Screening crystals of space group F-43m for a target mean nearest-neighbour distance

You want to know which of 11 crystals of space group F-43m comes to a mean nearest-neighbour distance of 2.0991 Å, give or take 0.0400 Å. I work through them one at a time with PBE in VASP.

For each candidate, the mean atomic mass is already known. The table gives it.

<table>
<tr><th>candidate</th><th>mean atomic mass (u)</th></tr>
<tr><td>KLaMgTeO6</td><td>43</td></tr>
<tr><td>GdMgHgPt</td><td>144</td></tr>
<tr><td>Cr4GaCuS8</td><td>43</td></tr>
<tr><td>RbSe4I</td><td>88</td></tr>
<tr><td>NaLaHfTiO6</td><td>48</td></tr>
<tr><td>Li2GaRh</td><td>47</td></tr>
<tr><td>Cu2AgSn</td><td>88</td></tr>
<tr><td>BaNaSnBiO6</td><td>58</td></tr>
<tr><td>CaEuHfTiO6</td><td>51</td></tr>
<tr><td>SrTiNbSnO6</td><td>44</td></tr>
<tr><td>GdZnHgPt</td><td>155</td></tr>
</table>

Among crystals of space group F-43m, a higher mean atomic mass mostly goes with a larger mean nearest-neighbour distance, according to earlier results. That guides which candidate I try. I start with GdMgHgPt, which gives 3.0303 Å. Since the result lies above the target, I pick Li2GaRh, whose mean atomic mass is lower at 47 u. It gives 2.5955 Å. Too high, so I move to a lower mean atomic mass. KLaMgTeO6 has 43 u and comes out at 2.1250 Å. That is within the tolerance, so this is the crystal the search was for.